To find the pressure at which the mean nearest-neighbour distance of Cu5Br4F (I4/mmm) comes to 2.292 Å (within 0.006 Å), I ran PBEsol calculations in Quantum ESPRESSO. As for the grid, it covers 0, 3, 6 and 9 GPa and nothing in between, since no other settings could be run.

A first run at 0 GPa yields 2.347 Å. Given that pressure usually brings the atoms closer together and that the result is too high, 6 GPa is next. That run returned 2.280 Å. Since 0 GPa and 6 GPa bracket the target, I tried 3 GPa, which lies between them, and got 2.312 Å. Since 3 GPa and 6 GPa are adjacent settings and their results straddle 2.292 Å without either landing within tolerance, there is nothing more to try. The nearest is 6 GPa, giving 2.280 Å. Drawing a straight line between the two gives about 4.9 GPa.